The aim was to find the strain along [100] under uniaxial stress at which the uniaxial stress of SiGeO4 (Cmmm) reached -3.8 GPa within 0.7 GPa. This was determined from rigid-ion Morse calculations in LAMMPS. The grid of settings comprised -2, -1, +1 and +2 % only.

The first run, at +1 %, gave 3.3 GPa. The result was too high. It is known that more stretching needs more tensile stress. The search therefore moved to -2 %, and this run gave -7.5 GPa.

A straight line through the last two runs reached the target at about -1.0 %. The nearest available setting was -1 %, which gave -3.6 GPa. This lay close enough to the target of -3.8 GPa, and the search stopped after three runs.